The aim is to find, among 14 crystals that contain sulfur, a crystal whose elastic constant C11 equals 203 GPa to within 6 GPa. Candidates are evaluated successively by PET-OMat-S+D3(BJ) calculations with UPET.

The volume per atom of each candidate, known from earlier calculations, is listed below.

```
candidate	volume per atom (Å³)
Al8Te4Se3S (P3m1)	27.0
InS (P-6m2)	26.2
WMoSe2S2 (P-6m2)	18.6
AlGaIn2Se3S (P3m1)	25.9
Hg2TeS (P3m1)	30.5
PtSnS4 (P3m1)	20.3
Zn2TeS (P3m1)	23.7
Sb2S3 (R-3m)	23.9
WMoTe2S2 (P-6m2)	20.5
Cd2TeS (P3m1)	29.8
Ga4TeSe2S (R3m)	24.9
MgZn2SeS2 (P3m1)	21.5
Al5Ga3Te2Se3S3 (P3m1)	24.6
Pt4SeS7 (P3m1)	17.6
```

Earlier results for crystals that contain sulfur show that those with a larger volume per atom mostly have a lower elastic constant C11. This tendency guides the choice of candidates.

For the first candidate, Sb2S3, the calculation yields 81 GPa. The value lies below the target. The next candidate, WMoSe2S2, has a smaller volume per atom of 18.6 Å³ and gives 203 GPa. Its result meets the target of 203 GPa, so this is the crystal that was looked for.